The target was a maximum zone-centre phonon frequency without LO shift of 675.9 cm⁻¹, within 20.0 cm⁻¹, among 16 crystals of space group Cm. Calculations used SevenNet-l3i5 in SevenNet 0.13.0, one candidate at a time.

Values of mean nearest-neighbour distance for all candidates were available from earlier calculations and are tabulated below.

```
candidate	mean nearest-neighbour distance (Å)
Al7SbAs2P4	2.416
Bi2TeC	2.659
Al2GaAsP2	2.393
Lu2AlGaO6	1.936
YAlGa4N6	1.956
Ga4In4As3P5	2.467
NaLiY2Se4	2.811
Zn2HgO3	2.034
HfSi5Ge6	2.428
Zn4Te2SeS	2.483
WSiGe	2.660
ZnSiO3	1.755
Co5NiRu	2.458
AlGaIn3As5	2.546
ZrSi5Ge6	2.431
GaIn5N6	2.094
```

Earlier results for crystals of space group Cm showed that those with a larger mean nearest-neighbour distance mostly had a lower maximum zone-centre phonon frequency without LO shift. This trend guided the choice of candidates.

The first candidate was Bi2TeC, with a calculated maximum zone-centre phonon frequency without LO shift of 400.4 cm⁻¹. Below target, so the search moved to a smaller mean nearest-neighbour distance: GaIn5N6 (2.094 Å) gave 575.6 cm⁻¹. Linear estimate of the mean nearest-neighbour distance at the target: about 1.771 Å. Nearest remaining candidate: ZnSiO3 (1.755 Å). Result: 945.5 cm⁻¹. A straight line through the last two results put the target at a mean nearest-neighbour distance of about 2.002 Å. Of the remaining candidates, Zn2HgO3 came nearest (2.034 Å) and gave 520.6 cm⁻¹. The last two results, joined by a straight line, pointed to a mean nearest-neighbour distance of about 1.932 Å. Among the remaining crystals, Lu2AlGaO6 was closest at 1.936 Å, giving 763.0 cm⁻¹. From the last two points, a straight line gave about 1.971 Å for the mean nearest-neighbour distance at the target. YAlGa4N6, with 1.956 Å, was nearest among those left and gave 665.5 cm⁻¹. This crystal met the target, so the search stopped here.